# Adjustment of isotropic strain to obtain a given pressure in CdS (wurtzite)

The aim is to find the isotropic strain for which CdS (wurtzite) has a pressure of 4.12 GPa, to within 0.30 GPa. Calculations with LDA, carried out in the unnamed code, serve this purpose. The set of permitted settings comprises -3, -2.4, -1.8, -1.2 and -0.6 % and nothing beyond these.

At -3 %, the first run produces a value of 7.63 GPa. The result so far is too high. The relation that compressing the lattice raises the pressure determines the side on which the search continues, and the calculation at -1.8 % yields 4.18 GPa. This agrees with the target within the tolerance, so no further calculation is required.